**Finding a target formation energy among crystals that contain rhenium**

Using PBEsol in Quantum ESPRESSO 7.5, the formation energy was calculated for one candidate at a time, to find which of 8 crystals that contain rhenium reaches -1.98 eV/atom, within 0.04 eV/atom.

The mean nearest-neighbour distance of each candidate is known from earlier calculations and listed below.

```
candidate           mean nearest-neighbour distance (Å)
ReW2O9 (Cmmm)                                     1.886
TiVRe (Imma)                                      2.652
MnAl2ReSn2 (P-4m2)                                2.642
Cr3ReSi4 (R3)                                     2.314
NbReW (Cmmm)                                      2.705
VRe (CsCl type)                                   2.602
RbReN2F2 (C2/c)                                   1.981
CsRbRe2N4F4 (C2)                                  1.994
```

Earlier results for crystals that contain rhenium show that those with a larger mean nearest-neighbour distance mostly have a higher formation energy. This guides the choice of the next candidate.

Starting with MnAl2ReSn2, the calculated formation energy is -0.03 eV/atom. Since the value is too high, the next candidate should have a smaller mean nearest-neighbour distance. That is RbReN2F2, at 1.981 Å, and it yields -1.13 eV/atom. Too high, so we looked for a smaller mean nearest-neighbour distance. The choice is ReW2O9, whose mean nearest-neighbour distance is 1.886 Å, and the result is -2.01 eV/atom. This crystal meets the target of -1.98 eV/atom and is the one we wanted. The search took three runs.